Finding the thickness of a film with (110) faces that sets the minimum direct gap of MgO (rock salt)

Worked exercise: using LAK in VASP, determine the thickness of a film with (110) faces for which the minimum direct gap of MgO (rock salt) equals 2.514 eV to within 0.008 eV. All geometries were taken from earlier relaxations with PBE. Runs are available at 4.5, 9, 13.5 and 18 Å only, so the answer must be sought among these settings.

We begin at 9 Å and obtain 2.459 eV.

We are below the target, but with only one point we cannot say which way to move. A run at 18 Å gives 2.535 eV.

The runs at 9 Å and 18 Å bracket the target. A run at 13.5 Å, inside that interval, yields 2.516 eV.

We are within the tolerance, so the search is complete.